Finding the strain along [010] under uniaxial stress at which Zn2Cd4Te3Se3 (Cm) reaches a target band gap

For Zn2Cd4Te3Se3 (Cm), which strain along [010] under uniaxial stress brings the band gap to 0.284 eV? We accept a result within 0.008 eV. Calculations are done with PBE, using CP2K. The setting is limited to a fixed set. It can take -3.6, -2.4, -1.2 and 0 %, and nothing in between.

At 0 %, the first run gives 0.447 eV. The first run used the setting at one end of the range, and its value came out too high. Only settings on one side remain, so -1.2 % is next. It gives 0.399 eV. A straight line through the last two runs reaches the target at about -4.1 %. The nearest available setting is -3.6 %. It gives 0.279 eV. That is close enough to 0.284 eV. We stop here.